Adjustment of biaxial strain in the (0001) plane to set the volume per atom of Sc2TiAgN4 (P-6m2)

At what biaxial strain in the (0001) plane does the volume per atom of Sc2TiAgN4 (P-6m2) equal 13.120 Å³ to within 0.010 Å³? This is determined by PBE calculations in VASP 6.6.1. Calculations are available only at the following settings: -1.5, -1, -0.5 and 0 %.

Starting at 0 %, the result is 13.204 Å³. The current result is too high, and stretching a crystal usually gives it more volume. The search therefore moves to −0.5 %. Result: 13.122 Å³. The result lies within the tolerance, so the search ends here.